### Which strain along [1-100] under uniaxial stress gives BN (P-6m2) the wanted mean nearest-neighbour distance

Search for BN (P-6m2): at what strain along [1-100] under uniaxial stress is the mean nearest-neighbour distance equal to 1.455 Å, within 0.001 Å? Each run is a rev-vdW-DF2 calculation in VASP. Runs are available only at 0, +1, +2 and +3 %.

The search starts at +1 %. The result is 1.452 Å.

Current value: too low. It is known that stretching a crystal usually moves its atoms apart. That points to +3 %, which gives 1.458 Å.

A straight line through the two latest runs meets the target at about +2.0 %. At +2 %, the nearest setting, the run gives 1.455 Å.

This meets the target of 1.455 Å. No further runs.